**The bulk modulus of LiH (rock salt) as a function of share of H replaced by I**

Our task is to find the share of H replaced by I that brings the bulk modulus of LiH (rock salt) to 30.5 GPa, within 0.8 GPa. Each trial is a calculation with PET-OMAD-S, run in UPET 0.3.1. The choice is restricted. Runs are possible at 0, 25, 75 and 100 %, and not at values in between.

A first calculation at 75 % gives 23.1 GPa. The result is too low, but one point alone does not show the direction. A second run at 100 % gives 21.7 GPa. We moved in the wrong direction. So the next run goes to the other side, to 25 %, which gives 30.9 GPa. The result lies within the tolerance, so no further runs are needed.